### Strain along [11-20] under uniaxial stress and the effective hole mass of W3MoSe2S6 (P3m1)

At which strain along [11-20] under uniaxial stress does the effective hole mass of W3MoSe2S6 (P3m1) reach 0.670 mₑ, within 0.004 mₑ? Calculations with PBE+D3(BJ) in GPAW 26.7.0 answer this. Only the settings -1.5, 0, +1.5 and +3 % are available for runs.

At 0 %, the first run yields 0.721 mₑ. The result exceeds the target. We need a second point to find the direction. At +3 % we get 0.667 mₑ. This matches the target within the tolerance, so the search ends after two runs. Between the runs, the value should equal 0.670 mₑ at about +2.83 %.